The question here is at which biaxial strain in the (0001) plane the volume per atom of Zr2PtS6 (P-31m) comes within 0.1 Å³ of 22.1 Å³. I answered it with r2SCAN+D3(BJ) calculations in VASP 6.6.1. I can only run the calculation at the following settings: -1, 0, +1 and +2 %.

At 0 %, the first run gives 21.8 Å³.

So far the value is too low. Since stretching a crystal usually gives it more volume, I moved to +1 %, which gives 22.1 Å³. With this result the search is finished, after two runs in total.